# Search among crystals that contain zirconium for a target formation energy

Goal: find among 14 crystals that contain zirconium a crystal whose formation energy is −0.527 eV/atom, within 0.100 eV/atom. Each candidate was calculated separately with PBE in CP2K 2026.2.

Values of mean nearest-neighbour distance for all candidates were available from earlier calculations:

| candidate | mean nearest-neighbour distance (Å) |
|---|---|
| ZrGa3 (I4/mmm) | 2.7727 |
| Mg4ZrHfO8 (C2/m) | 2.0619 |
| CaZrAl2O6 (P4/mmm) | 1.9866 |
| ZrNbO4 (P-4m2) | 2.0612 |
| SrZrZn4Si4 (P4mm) | 2.5819 |
| CaZrSeO2 (P4/mmm) | 2.3777 |
| ZrHfNbN3 (Imm2) | 2.2279 |
| Sr3Zr2HfO9 (P4/mmm) | 2.2490 |
| Zr2HfGa (Heusler) | 2.9873 |
| CaZr2ZnO6 (P4/mmm) | 2.2340 |
| ZrTi3O8 (Pm) | 1.8692 |
| ZrSiO4 (P4/mmm) | 2.0907 |
| ZrTi2VSi4 (Pmmm) | 2.5891 |
| Zr3Ta3Sn2 (Pmm2) | 2.7807 |

Among crystals that contain zirconium, a larger mean nearest-neighbour distance had mostly gone with a higher formation energy in earlier results, and we chose candidates accordingly.

First calculated was Mg4ZrHfO8, with a formation energy of −2.930 eV/atom. Since the result was too low, we chose ZrGa3, with a larger mean nearest-neighbour distance (2.7727 Å). Its result was −0.487 eV/atom. It was within the tolerance, so this crystal was the one sought and the search stopped.